Runs with PBE in Quantum ESPRESSO were used to locate the share of Se replaced by Te at which the band gap of GeSe (single layer) equals 0.98 eV to within 0.01 eV. Calculations can only be done at 0, 25, 50, 75 and 100 %.

I started at 100 %, which gives 0.89 eV.

The opening run was at the limit of the settings and gave too low a value. All other settings are therefore on the same side, and 50 % came next. It returned 0.99 eV.

That result is within the tolerance of the target, which ends the search.

An interpolation between the runs puts the exact value of 0.98 eV at roughly 55.0 %.